Search among 10 crystals of space group Fmm2 for a shear modulus of 40.88 GPa, within 5.00 GPa. Each candidate is calculated separately with PBEsol, using the unnamed plane-wave code.

From earlier calculations, the volume per atom of every candidate is known. The values are:

| candidate | volume per atom (Å³) |
|---|---|
| Ag2HgGeSe2S2 | 24.1 |
| Nb4C3N | 11.1 |
| V3WSi2 | 13.3 |
| Cs4AgAu3O4 | 26.1 |
| HfTa3Si2 | 16.3 |
| Si3Sn | 24.5 |
| Nb4CN3 | 10.8 |
| MgCu2SiSe2S2 | 19.8 |
| Co2SnPb3 | 19.6 |
| ZnAg2GeSe2S2 | 22.5 |

Within crystals of space group Fmm2, earlier results show that candidates with a larger volume per atom mostly have a lower shear modulus. The next candidate is chosen accordingly.

1. For MgCu2SiSe2S2, the first candidate, the calculated shear modulus is 26.93 GPa.
2. The value is below the target. The next candidate, Co2SnPb3, has a smaller volume per atom of 19.6 Å³ and yields 41.33 GPa.

Co2SnPb3 meets the target with 41.33 GPa, after two runs.